### Finding a crystal of the required formation energy among crystals that contain sodium

This search goes through 14 crystals that contain sodium one at a time, calculating the formation energy with PBEsol in GPAW, until one reaches -0.4724 eV/atom within 0.1000 eV/atom. The mean nearest-neighbour distance of each candidate is known from earlier calculations:

```
candidate    structure  mean nearest-neighbour distance (Å)
Na4OsSN2        P4/mmm                                 2.31
Na2TiMoO6           R3                                 1.94
RbNaO           P4/nmm                                 2.34
KNa2VF6          Fm-3m                                 2.21
Na3Li3I2Cl4       P2/m                                 2.72
CsNa3           P4/mmm                                 3.81
NaZnGa8           C2/m                                 2.63
NaMgSb          P4/nmm                                 2.97
NaMo3Se3        P6_3/m                                 2.68
NaLi3S6             Cm                                 2.30
K2NaGaCl6        Fm-3m                                 2.63
Rb2NaScF6        Fm-3m                                 2.24
NaRu3Si2        P6/mmm                                 2.54
Na2AgSbBr6       Fm-3m                                 2.95
```

Earlier results for crystals that contain sodium show that those with a larger mean nearest-neighbour distance mostly have a higher formation energy, which guides the choice here.

A first run on Na2TiMoO6 returns a formation energy of -2.3513 eV/atom.

Below target, hence a candidate with a larger mean nearest-neighbour distance: Na3Li3I2Cl4, with 2.72 Å, giving -1.6688 eV/atom.

The value falls short, so we pick NaMgSb, with a larger mean nearest-neighbour distance of 2.97 Å. Result: -0.5151 eV/atom.

This is the crystal we were looking for, so the search stops here.